Matching a target Young's modulus across crystals that contain scandium

Which of 12 crystals that contain scandium reaches a Young's modulus of 368 GPa, within 10 GPa? We answer this with PET-MAD-S 1.6+D3(BJ) in UPET, calculating one candidate at a time.

Each candidate already has a formation energy from earlier calculations. The table collects these values.

\begin{tabular}{lr}
\hline
candidate & formation energy (eV/atom) \\
\hline
ScAg2SbS4 (P2/m) & -0.8772 \\
YSc2InN4 (Cccm) & -1.6357 \\
BaScGeH (P-6m2) & -0.7233 \\
YSc3Al4N8 (R-3m) & -1.7805 \\
ScBiTe2Se (R3m) & -0.9739 \\
YSc2Al2N5 (C2/m) & -1.8025 \\
ScSb3Te4Se2 (Pm) & -0.5683 \\
ScAg2AsS4 (P2/m) & -0.8243 \\
YSc4N5 (I4/m) & -2.2190 \\
Sc5In2N7 (C2/m) & -1.6493 \\
Sc5InN6 (C2/m) & -1.9240 \\
ScAlGaN3 (I4mm) & -1.3093 \\
\hline
\end{tabular}

For crystals that contain scandium, earlier results link a higher formation energy to a lower Young's modulus in most cases, and the choice of the next candidate follows this trend.

First, we calculate YSc2InN4 and obtain 305 GPa. That is too low, so the next candidate has a lower formation energy: YSc2Al2N5, at -1.8025 eV/atom. It gives 340 GPa. From a straight line through the last two points, the target lies at a formation energy near -1.9359 eV/atom. The nearest remaining crystal, Sc5InN6 at -1.9240 eV/atom, returns 362 GPa. That matches the target of 368 GPa within the tolerance, and the search ends after three runs.